The task is to find, among 10 crystals that contain tin, one whose band gap is 1.6 eV to within 0.2 eV. Each candidate is calculated separately with HSE06@PBE in GPAW. The structures used here come from an earlier relaxation with r2SCAN. We already know the mean atomic mass of each candidate. The values are these:

```
candidate   structure  mean atomic mass (u)
SiGe2Sn3N8         Pm                  45.8
SnSe        rock salt                  98.8
HfSiGeSnO8        I-4                  43.8
Hf3SnO8          C2/m                  65.2
BaSrHfSnO6       Pmmm                  61.8
BaZr2SnO6        Cmcm                  53.4
Tl2SnAs2S6        P-3                  79.1
Si3SnC2          P321                  37.8
SiSn         wurtzite                  73.4
Ge2SnTe3         Immm                 107.8
```

Earlier results for crystals that contain tin show that those with a higher mean atomic mass mostly have a smaller band gap. This guides the choice.

The first candidate is SiGe2Sn3N8, with a band gap of 2.3 eV. Since the value is too high, we choose BaZr2SnO6, whose mean atomic mass is higher, at 53.4 u. Its result is 3.8 eV. With BaZr2SnO6, the value moved away from the target instead of towards it. This shows that the mean atomic mass does not settle the matter alone, and the search continues. To bring the value down, we pick a crystal whose mean atomic mass is higher: Tl2SnAs2S6, at 79.1 u. The result is 1.7 eV. This is the crystal we were looking for, so the search ends here.